This search goes through 10 crystals that contain phosphorus to find one with a band gap of 2.125 eV, within 0.100 eV. The band gap is calculated for one candidate at a time, using PBE0@PBE in GPAW. These calculations start from structures that had already been relaxed with PBEsol.

Known mean atomic mass of the candidates:

| candidate | structure | mean atomic mass (u) |
|---|---|---|
| Al2Ga2AsP3 | Amm2 | 45 |
| Sn2P2IBr | Cm | 84 |
| LuPO4 | I4_1/amd | 45 |
| GaAlP2 | R3m | 40 |
| Ga3AsP2 | Cc | 58 |
| K5PS4Cl2 | Amm2 | 35 |
| Ga2In2AsP3 | Amm2 | 67 |
| Al3As2P | Cc | 44 |
| AlGa2AsP2 | I-4m2 | 51 |
| P3N5 | Imm2 | 20 |

To choose among the candidates, we lean on earlier results for crystals that contain phosphorus. In those, a higher mean atomic mass mostly came with a smaller band gap.

Starting with AlGa2AsP2, we get 2.733 eV. The result is above the target, so we move to a higher mean atomic mass and try Ga3AsP2, at 58 u. It gives 2.774 eV. The result for Ga3AsP2 moved away from the target, against the rule of thumb, so the mean atomic mass is not all that counts here. We carry on with the search. To bring the value down, we choose a crystal with a higher mean atomic mass, namely Ga2In2AsP3 (67 u). The result is 2.089 eV. The result falls inside the tolerance, so this crystal is the one we were after.